## Finding the biaxial strain in the (0001) plane that gives HfSiGe2O8 (P3) a chosen band gap

The goal is the biaxial strain in the (0001) plane at which HfSiGe2O8 (P3) has a band gap of 3.48 eV, to within 0.01 eV. Each run uses PBE in VASP 6.6.1. Only -1.2, 0, +1.2 and +2.4 % are open to calculation.

At 0 %, the result is 3.57 eV.

The result lies above the target. Which way to move is not yet clear, so a second run follows at +2.4 %. It gives 3.38 eV.

A straight line through the last two results points to +1.1 %. The nearest setting we can use is +1.2 %. It gives 3.48 eV.

The target is 3.48 eV, and this result lies within the tolerance. We stop here.